# Screening crystals that contain aluminium for a target band gap

To find which of 9 crystals that contain aluminium has a band gap of 1.05 eV within 0.10 eV, candidates are calculated one at a time with PBEsol+D3(BJ) in GPAW. Before these calculations, the structures were relaxed with a different method, PBEsol. The table below gives the mean atomic mass of every candidate, which is known in advance.

```
candidate,mean atomic mass (u)
Al2CdS4 (I-4),42.1
AlGaInSb3 (Imm2),96.1
AlGaInSbAs2 (C2),80.5
Al3AsP2 (P3m1),36.3
AlGa2AsP2 (Imm2),50.5
Al2GaN3 (Immm),27.6
AlGaS3 (R3c),38.6
AlGaSe3 (R-3c),66.7
Al2GaAs2P (P3m1),50.8
```

Earlier results for crystals that contain aluminium show that those with a higher mean atomic mass mostly have a smaller band gap. This guides the choice of the next candidate. The calculation for Al2GaN3, the first candidate, gives 2.67 eV. Since the value is too high, the search turns to a higher mean atomic mass, choosing AlGaSe3 (66.7 u). It gives 0.00 eV. By a linear estimate from the last two results, the target lies near a mean atomic mass of 51.3 u. The closest remaining candidate is Al2GaAs2P (50.8 u), which gives 1.17 eV. The search ended without a match. Judging by the results so far and the rule that guided the search, the wanted crystal should have a mean atomic mass between 50.8 u and 66.7 u, but none of the untried candidates falls in that range. The closest result was that of Al2GaAs2P, at 1.17 eV.